Finding the right strain along [100] under uniaxial stress for the volume per atom of SnPb4Se2S3 (I4mm)

The question was at which strain along [100] under uniaxial stress the volume per atom of SnPb4Se2S3 (I4mm) reaches 26.40 Å³, to within 0.01 Å³. I've tried to answer it with PBEsol calculations in VASP. Bear in mind that the only settings available for runs are -0.5, 0, +0.5 and +1 %.

A first calculation at 0 % came out at 26.31 Å³. So far the value had come out too low. As stretching a crystal usually gives it more volume, the sensible next step was +0.5 %, and that run gave 26.36 Å³. Drawing a straight line through the last two results gives about +0.90 % for the target. The closest setting I could use was +1 %, and there the result was 26.40 Å³. That falls within the tolerance, so no further runs were needed.